## Selecting from crystals of four elements by maximum zone-centre phonon frequency without LO shift

Calculations with MACE-MPA-0 in MACE, done for one candidate at a time, are used to find which of 14 crystals of four elements has a maximum zone-centre phonon frequency without LO shift of 219.63 cm⁻¹, within 20.00 cm⁻¹.

The table below lists the volume per atom of each candidate, taken from earlier calculations.

| candidate | volume per atom (Å³) |
|---|---|
| AlInSbN (P3m1) | 22.254 |
| ZrTi2SnO8 (P-4m2) | 11.115 |
| Gd2AlGaO6 (R3) | 12.153 |
| MnCd5Te4Se2 (Cm) | 33.768 |
| Co2Pt2GePb (P-6m2) | 16.092 |
| ZrAg2WS6 (R3) | 20.664 |
| KLiTa2O6 (R3) | 12.853 |
| LuGaIn2O6 (P-6m2) | 13.182 |
| GaInSbAs (P222_1) | 29.827 |
| Sc2TaNbO8 (Immm) | 12.236 |
| MgCd2SnO4 (Pmm2) | 16.610 |
| GaInAg2Se4 (Ama2) | 27.728 |
| SnPb3TeSe3 (Cm) | 31.623 |
| LaScAl2O6 (P3m1) | 11.310 |

For crystals of four elements, earlier results point to a trend: a larger volume per atom mostly comes with a lower maximum zone-centre phonon frequency without LO shift. The choice of candidates follows it.

Starting with MgCd2SnO4, the calculation gives 523.91 cm⁻¹. For GaInAg2Se4, chosen for its larger volume per atom of 27.728 Å³ after a result that was too high, the calculation gives 224.80 cm⁻¹. That is close enough to 219.63 cm⁻¹, so the search stops after two runs.